Finding a target band gap among crystals that contain fluorine

We calculate the band gap of 12 crystals that contain fluorine one after another, with PBE+D3(BJ) in GPAW, until one lands within 0.20 eV of 4.29 eV. Earlier calculations give the formation energy of each candidate:

| candidate | formation energy (eV/atom) |
|---|---|
| SrPbF4 (P4/nmm) | -3.06 |
| CaCdF4 (P4/nmm) | -2.81 |
| VSbAs2F2 (P-6m2) | -0.73 |
| TaPF (P3m1) | -0.98 |
| AuBiF4 (Cmmm) | -1.53 |
| ZrHfF8 (P2) | -3.67 |
| MoSiN2F4 (Amm2) | -1.82 |
| SnBiF (P3m1) | -0.82 |
| VOF3 (P2_1/c) | -2.55 |
| AlCuCl2F2 (P4mm) | -1.75 |
| MoGeP2F4 (Amm2) | -1.19 |
| GaCuF4 (Cmmm) | -1.94 |

Earlier results on crystals that contain fluorine guide the selection. Where the formation energy is higher, the band gap is mostly smaller.

1. The candidate VSbAs2F2 goes first and gives 0.00 eV.
2. Since the value is too low, we choose CaCdF4, whose formation energy is lower at -2.81 eV/atom. Its result is 2.37 eV.
3. The result falls short of the target. We move to a lower formation energy and pick ZrHfF8 (-3.67 eV/atom), which gives 5.83 eV.
4. The last two results, joined by a straight line, call for a formation energy near -3.29 eV/atom. Among the candidates left, SrPbF4 at -3.06 eV/atom comes nearest and gives 4.16 eV.

This is the crystal sought. The search takes four runs in all.